Which of the films that contain copper reaches a target work function

Which of 11 films that contain copper has a work function of 4.039 eV, within 0.070 eV? We calculate the work function candidate by candidate with PBEsol in GPAW 26.7.0.

The table below lists the mean nearest-neighbour distance of each candidate from earlier calculations.

| candidate | crystal structure | film | mean nearest-neighbour distance (Å) |
|---|---|---|---|
| MgAl2Cu(010) | Cmcm | 9.2 Å | 2.53 |
| YCuAsP(100) | P4/nmm | 7.6 Å | 2.46 |
| Ni2Cu(100) | I4/mmm | 3.7 Å | 2.35 |
| Ti2CuRu(110) | P4/mmm | 6.5 Å | 2.56 |
| In6CuAg(110) | C2/m | 11.7 Å | 2.71 |
| Li4AlCu2Ag(11-20) | R-3m | 6.4 Å | 2.48 |
| CoCuSi(110) | – | 8 Å, Cu at the surface | 2.25 |
| Al2Cu(101) | I4/mcm | 3.7 Å | 2.47 |
| CuS2(001) | Pa-3 | 5.7 Å | 2.16 |
| YSc2Cu3(110) | – | 7 Å, Sc at the surface | 2.77 |
| Co2Cu3(0001) | – | 10 Å, Co at the surface | 2.51 |

Among films that contain copper, a larger mean nearest-neighbour distance has mostly gone together with a smaller work function in earlier results, and the search makes use of this.

The first candidate is Li4AlCu2Ag(11-20), and its work function comes out as 3.571 eV. Since the result is too low, we go to a smaller mean nearest-neighbour distance: Ni2Cu(100), at 2.35 Å, gives 4.599 eV. From a linear estimate through the last two points, the target lies at a mean nearest-neighbour distance of about 2.42 Å. YCuAsP(100), at 2.46 Å, comes closest and returns 4.083 eV. That is within the tolerance, so the search has found its crystal.